We want the biaxial strain in the (0001) plane that brings the volume per atom of CuRh (WC type) to 13.036 Å³, give or take 0.020 Å³. Calculations with CHGNet 0.3.0, run in the chgnet package, are used to find it. Runs can only be done at -2, -1, 0, +1 and +2 %. Nothing in between is available.

The first run, at 0 %, gives 13.259 Å³. -1 % was chosen next because stretching a crystal usually gives it more volume and the last value was too high. It comes out at 13.139 Å³. By a linear estimate the target sits at about -1.9 %, so the next run is at the nearest available setting, -2 %. Result: 13.033 Å³. This meets the target of 13.036 Å³ to within the tolerance, and the search ends.

The runs above are tabulated here in the sequence they were done.

| strain (%) | volume per atom (Å³) |
|---|---|
| 0 | 13.259 |
| -1 | 13.139 |
| -2 | 13.033 |